Which of these 11 films with (10-10) faces has an ionisation energy of 7.9 eV, within 0.1 eV? We calculate the ionisation energy one candidate at a time, using r2SCAN in VASP. The crystal structures were relaxed beforehand with PBE. Earlier runs already give the band gap for all candidates. See the table.

```
candidate          crystal structure             film  band gap (eV)
Li3Al2GaO6(10-10)               P31m            9.3 Å            2.6
CdS(10-10)                  wurtzite           14.6 Å            1.7
InAs(10-10)                 wurtzite           15.1 Å            0.6
YAl2N3(10-10)                  P-3m1           13.4 Å            0.6
SiC(10-10)                  wurtzite  8.0 Å, H-capped            3.4
BP(10-10)                   wurtzite            8.3 Å            0.9
TiTl2As2S6(10-10)                P-3            5.7 Å            1.2
CdTe(10-10)                 wurtzite           16.2 Å            1.5
HfTiC2(10-10)                   R-3m            3.7 Å            0.6
Sc2AlN3(10-10)                 P-3m1           10.8 Å            1.2
Rb2SnF6(10-10)                 P-3m1           10.7 Å            6.2
```

For films with (10-10) faces, earlier results show a trend: those with a larger band gap mostly have a higher ionisation energy. The search uses this.

The first run is on HfTiC2(10-10). It gives 4.0 eV.

The value falls short. A crystal with a larger band gap should help. Rb2SnF6(10-10), at 6.2 eV, gives 7.9 eV.

That matches the target of 7.9 eV. This is the crystal sought.